## Search over biaxial strain in the (0001) plane for a chosen density of states near the Fermi level of Co2NiMo2Si4 (P3m1)

A density of states near the Fermi level of 0.404 states/eV per atom, within 0.008 states/eV per atom, is targeted for Co2NiMo2Si4 (P3m1) by varying the biaxial strain in the (0001) plane. All runs were made in CP2K 2026.2 with PBE. Structural relaxation was done separately with PBEsol, and the relaxed structures were used as input. Apart from -3, -1.5, 0 and +1.5 %, no settings are accessible to the runs.

A first calculation was made at 0 %, giving 0.498 states/eV per atom. Too high a value is obtained. To find the direction, a further run was made at -3 %, with a result of 0.390 states/eV per atom. The target lies between the results at -3 % and 0 %, so -1.5 % is tried next. It gives 0.429 states/eV per atom. Between the adjacent settings -3 % and -1.5 %, the result passes through the target of 0.404 states/eV per atom, but both values miss it by more than the tolerance. The best available setting is therefore -3 %, with 0.390 states/eV per atom. A linear estimate puts the crossing at about -2.5 %.